Runs with PBE+SOC in Quantum ESPRESSO are used to pin down the pressure at which the band gap of RbBr (rock salt) equals 4.14 eV, to within 0.02 eV. For reference, the available settings are 0, 0.5, 1 and 2 GPa, and no others.

A first calculation at 0 GPa comes out at 4.03 eV. Value too low on the first run, at the limit of the range. With only one side left to try, 1 GPa is the obvious next step. It returns 4.20 eV. Drawing a straight line through the last two points puts the target near 0.65 GPa. We run the nearest available setting, 0.5 GPa, and get 4.13 eV. This meets the target of 4.14 eV to within the tolerance, and the search ends.

Table of runs below, listed in the order they were carried out.

```
pressure (GPa)  band gap (eV)
0                        4.03
1                        4.20
0.5                      4.13
```